Si3Ge5Sn2 (R3m): finding the strain along [0001] under uniaxial stress that gives the wanted mean nearest-neighbour distance

At which strain along [0001] under uniaxial stress does the mean nearest-neighbour distance of Si3Ge5Sn2 (R3m) come to 2.4690 Å, within 0.0010 Å? We run GFN1-xTB calculations in tblite 0.8.0 to find out. We restrict the search to -1.5, -0.75, 0, +0.75 and +1.5 %, since the setup allows runs at these settings only.

At 0 %, the first calculation yields 2.4745 Å.

The current value is too high, and stretching a crystal usually moves its atoms apart. The next run therefore uses -1.5 % and returns 2.4649 Å.

By a linear estimate, the target lies at about -0.86 %. The run at -0.75 %, the nearest available setting, gives 2.4696 Å.

This falls within the tolerance, which completes the search in three runs.